Calculations with MACE-MPA-0, carried out in MACE 0.3.16, are used to find the pressure that brings the lattice parameter b of Mg2ZnC3N6 (C2/m) to 9.83 Å, within 0.03 Å. Calculations are available only at the following settings: 0, 4, 8 and 16 GPa.

Starting at 16 GPa yields 9.33 Å. It is known that pressure usually shortens the lattice parameters. With the current value too low, the next run uses 8 GPa and yields 9.71 Å. A straight line through the last two runs reaches the target at about 5.5 GPa. The nearest available setting is 4 GPa, which gives 9.84 Å. Here the result is close enough to 9.83 Å to fall within the tolerance, which ends the search.